# Biaxial strain in the (10-10) plane and the maximum zone-centre phonon frequency without LO shift of InAgO2 (R-3m)

Calculations with PET-OMAD-S in UPET were used to find at which biaxial strain in the (10-10) plane the maximum zone-centre phonon frequency without LO shift of InAgO2 (R-3m) came to 634.95 cm⁻¹, within 3.00 cm⁻¹. Only -3.6, -2.4, -1.2 and 0 % were available as settings for the runs.

The first run, at 0 %, gave 593.52 cm⁻¹. Starting from an extreme setting gave a value that was too low. With every remaining setting on one side, -1.2 % was tried next, and the result was 613.66 cm⁻¹. A linear estimate from the last two runs put the target at about -2.5 %, so the next run was at -2.4 %, the closest setting available. It gave 634.36 cm⁻¹. That value was close enough to 634.95 cm⁻¹, and the search stopped there, having taken three runs.